Which of 12 crystals that contain sulfur has a mean nearest-neighbour distance of 2.342 Å, to within 0.010 Å? To answer this, the mean nearest-neighbour distance is calculated for one candidate at a time, with r2SCAN+D3(BJ) in GPAW.

The table below gives the mean atomic mass of each candidate, which is known in advance.

| candidate | mean atomic mass (u) |
|---|---|
| ZrSeS (C2/m) | 67.4 |
| ZrTiSeS3 (P3m1) | 52.4 |
| HgS (P3_121) | 116.3 |
| InPS4 (I222) | 45.7 |
| GeSeS (P3m1) | 61.2 |
| Hf2TeSeS2 (P2/m) | 104.6 |
| GaS (NiAs type) | 50.9 |
| W2TeS3 (C2/m) | 98.6 |
| HgS (rock salt) | 116.3 |
| SnS2 (Ibam) | 60.9 |
| VS2 (CdI2 type) | 38.4 |
| W2Sn2Te3S5 (P3m1) | 95.7 |

Among crystals that contain sulfur, a higher mean atomic mass has mostly gone together with a larger mean nearest-neighbour distance in earlier results, and this is used to choose among the candidates. The search begins with GaS, for which the calculation gives 2.608 Å. The result is above the target. We therefore move to a lower mean atomic mass and take VS2 (38.4 u), which gives 2.340 Å. Since this agrees with 2.342 Å, the crystal sought has been found, after two runs.